Screening crystals of space group C2/m for a required minimum direct gap

This search covers 10 crystals of space group C2/m. The goal is a minimum direct gap of 2.281 eV within 0.090 eV, and candidates are calculated one after another using r2SCAN+rVV10 in VASP.

From earlier calculations, the formation energy of each candidate is already known:

```
candidate    formation energy (eV/atom)
Mg3Bi2S2Cl8                      -1.418
GaB2N3                           -0.822
PdH12N6O4                        -0.379
PdAs6H12O4                       -0.249
HfPtS4                           -1.109
Cd3Bi2S2Cl8                      -1.102
Sn2OF2                           -2.055
GeBiSbTe4                        -0.149
CoBiS3                           -0.393
GeSnBi4Te8                       -0.231
```

Earlier results for crystals of space group C2/m show that those with a higher formation energy mostly have a smaller minimum direct gap. We use this to guide the choice of the next candidate.

The calculation for PdH12N6O4, our first candidate, returns 0.259 eV.

To bring the value up toward the target, we try a lower formation energy. Mg3Bi2S2Cl8, at -1.418 eV/atom, gives 2.331 eV.

This crystal meets the target of 2.281 eV within the tolerance, so it is the one we were looking for, found after two runs.